Mean nearest-neighbour distance of HfTaNb2C4 (P-6m2) as a function of strain along [0001] under uniaxial stress

Question: at which strain along [0001] under uniaxial stress does the mean nearest-neighbour distance of HfTaNb2C4 (P-6m2) reach 2.1697 Å, within 0.0005 Å? The answer is obtained from SevenNet-0 calculations in SevenNet 0.13.0. Calculations are available only at -2.25, -1.5, -0.75 and 0 %.

At 0 %, the calculation yields 2.1626 Å. Run 1 was placed at a boundary setting and returned a value below the target. All remaining candidates lie on one side of it. The next run, at −0.75 %, returned 2.1659 Å. A straight line through the last two results puts the target near −1.61 %. At −1.5 %, the nearest setting available, the value is 2.1694 Å. This meets the target within the tolerance. No further runs were made.